**Screening crystals that contain germanium for a target minimum direct gap**

This workflow searches 8 crystals that contain germanium for one whose minimum direct gap equals 1.104 eV to within 0.040 eV, calculating candidates one after another with PBE0 in PySCF 2.15.1. The geometries entering the workflow had already been relaxed using rev-vdW-DF2, not the method of the property calculations.

Each candidate's mean atomic mass is already known and serves as a guide. The values are listed below.

| candidate | mean atomic mass (u) |
|---|---|
| Ge4Se3S (Pm) | 69.9 |
| ZnGeSeS (P-6m2) | 62.3 |
| GeS (Pnma) | 52.3 |
| Ge3SnSe4 (Pm) | 81.6 |
| GeS (wurtzite) | 52.3 |
| GePbSeS (Pm) | 97.7 |
| GeTe (rock salt) | 100.1 |
| GeSnTeSe (Pmn2_1) | 99.5 |

Among crystals that contain germanium, earlier results show that those with a higher mean atomic mass mostly have a smaller minimum direct gap. This guides the choice of the next candidate.

The search starts with Ge3SnSe4, and the calculation gives 1.954 eV.

With the last result too high, GeTe is chosen next for its higher mean atomic mass of 100.1 u. Its calculation gives 1.089 eV.

This crystal satisfies the target within the tolerance, which ends the search after two runs.